Calculations with r2SCAN, performed in VASP for one candidate at a time, are used to find which of 10 films with (11-20) faces has an electron affinity of 3.85 eV to within 0.06 eV. The band gap of each candidate is known from earlier calculations and is listed below.

```
candidate	crystal structure	film	band gap (eV)
B2PN(11-20)	R3m	8.6 Å	0.59
LuYO3(11-20)	P3m1	7.3 Å	3.12
In5Sb2P3(11-20)	R3m	8.7 Å	1.29
AlTlAsP(11-20)	P3m1	8.2 Å	1.20
AlSb(11-20)	wurtzite	8.7 Å	1.58
Al4SbAsP2(11-20)	R3m	10.1 Å	0.70
Al3GaBiAs3(11-20)	R3m	10.3 Å	0.65
Zn2BeS3(11-20)	P3m1	7.3 Å	3.56
Ge(11-20)	P6_3/mmc	10.0 Å, H-capped	1.33
GaP(11-20)	wurtzite	7.7 Å	2.03
```

Earlier results for films with (11-20) faces show that those with a larger band gap mostly have a smaller electron affinity. This guides the choice of candidates.

Starting with AlSb(11-20), one obtains an electron affinity of 3.73 eV. Since the result is too low, the search moves to a smaller band gap. The candidate Ge(11-20), whose band gap is 1.33 eV, gives 3.24 eV. The value obtained for Ge(11-20) runs counter to the rule of thumb and lies further from the target. Other influences besides the band gap are thus at work, and the search goes on. As the result falls short of the target, the next candidate should have a smaller band gap. Al3GaBiAs3(11-20), at 0.65 eV, is chosen and yields 4.23 eV. Drawing a straight line through the two most recent results, one expects the target at a band gap of roughly 0.91 eV. Among those left, Al4SbAsP2(11-20) (0.70 eV) is nearest, and its result is 4.47 eV. The result for Al4SbAsP2(11-20) moved away from the target, contrary to the rule of thumb. The band gap is evidently not the only factor, and the search continues. Since the result is too high, the search moves to a larger band gap. The candidate In5Sb2P3(11-20), whose band gap is 1.29 eV, gives 3.83 eV. In5Sb2P3(11-20) meets the target with 3.83 eV, after five runs.